Li4VInO6 (Cm): biaxial strain in the (001) plane required for a given mean nearest-neighbour distance

Question: at which biaxial strain in the (001) plane does the mean nearest-neighbour distance of Li4VInO6 (Cm) reach 1.810 Å, within 0.001 Å? Answered by calculations with PBEsol in Quantum ESPRESSO 7.5. The admissible settings are -1, -0.5, 0, +0.5 and +1 %, and no others.

Starting at 0 %: 1.808 Å. The value is too low. Given that stretching a crystal usually moves its atoms apart, the appropriate next setting is +1 %. The run with +1 % gives 1.812 Å. The last two runs, joined by a straight line, put the target near +0.50 %. Run at +0.5 %, the closest available: 1.810 Å. This is close enough to the target, and the search ends here after three runs.